Calculations with PBEsol in VASP, made for one candidate at a time, are to find which of 9 crystals of space group Pmm2 that contain germanium has a shear modulus of 66 GPa, within 2 GPa.

The table below lists the formation energy of each candidate, taken from calculations made earlier.

| candidate | formation energy (eV/atom) |
|---|---|
| Si11Ge | 0.0055 |
| SiGe2Pb | 0.2445 |
| TiVGe2 | -0.3666 |
| Ni2SiGe | -0.3891 |
| NiIrSiGe | -0.4176 |
| SiGe2Sn | 0.0785 |
| Ta2SiGe | -0.2697 |
| NiPtSiGe | -0.4108 |
| MgGa2GeN4 | -0.5924 |

For crystals of space group Pmm2 that contain germanium, previous results indicate that the shear modulus is mostly lower where the formation energy is higher. The search uses this to select candidates.

For MgGa2GeN4, the first candidate, the calculated shear modulus is 89 GPa. Too high a result calls for a higher formation energy. The choice falls on Ta2SiGe, whose formation energy is -0.2697 eV/atom, and it gives 55 GPa. By a linear estimate, a formation energy of about -0.3741 eV/atom should meet the target. Among the remaining crystals, TiVGe2 lies nearest with -0.3666 eV/atom. Its result is 65 GPa. With this result the search is complete after three runs, and this crystal is the one sought.